The task is to find, among 13 tantalum-doped crystals, a crystal with a substitution energy of −1.00 eV, to within 0.10 eV, calculating one candidate at a time with rVV10 in the unnamed plane-wave code.

Each candidate's change in volume per atom is already known from earlier calculations, and the table below lists them:

\begin{tabular}{lrrr}
\hline
candidate & crystal structure & defect & change in volume (\%) \\
\hline
Zr2HfTe2Se2S2 & C2 & Ta-doped, cell of 27 atoms & -1.74 \\
NbWSe3S & Pmm2 & Ta-doped, cell of 24 atoms & 0.00 \\
HfTe2 & CdI2 type & Ta-doped, cell of 27 atoms & -1.54 \\
NbWTeSe3 & P3m1 & Ta-doped, cell of 24 atoms & 0.77 \\
InSe & P6\_3/mmc & Ta-doped, cell of 32 atoms & -1.64 \\
Zr2TiWTe8 & P-1 & Ta-doped, cell of 36 atoms & -0.31 \\
CrMo3Se4S4 & P3m1 & Ta-doped, cell of 36 atoms & 0.34 \\
NbWS4 & P-6m2 & Ta-doped, cell of 24 atoms & 0.06 \\
W3MoTe4Se4 & Pm & Ta-doped, cell of 24 atoms & -0.53 \\
W2TeSe3 & Imm2 & Ta-doped, cell of 24 atoms & 0.53 \\
Zr2TeSe2S & P3m1 & Ta-doped, cell of 24 atoms & -1.72 \\
WMoTe4 & P2\_1/m & Ta-doped, cell of 24 atoms & -0.54 \\
ZrHf3S8 & P-3m1 & Ta-doped, cell of 36 atoms & -1.14 \\
\hline
\end{tabular}

For tantalum-doped crystals, earlier results show that the change in volume per atom and the substitution energy mostly move in opposite directions, with a larger change in volume per atom going along with a lower substitution energy, and that guides the search. Our first pick is Ta-doped WMoTe4. It comes out at −0.84 eV. The result is too high, so a crystal with a larger change in volume per atom comes next: Ta-doped W3MoTe4Se4, with a change in volume per atom of −0.53 %. It gives −0.79 eV. That went the wrong way: Ta-doped W3MoTe4Se4 takes us further from the target, which shows the change in volume per atom alone doesn't decide it. We keep going. We're above the target, so we pick Ta-doped NbWSe3S, whose change in volume per atom of 0.00 % is larger. That gives 0.12 eV. Contrary to the rule of thumb, Ta-doped NbWSe3S ends up further from the target. Clearly more than the change in volume per atom matters, but the search continues. We're above the target, so we pick Ta-doped W2TeSe3, whose change in volume per atom of 0.53 % is larger. That gives −0.90 eV. This is the one we wanted, and the search ends after four runs.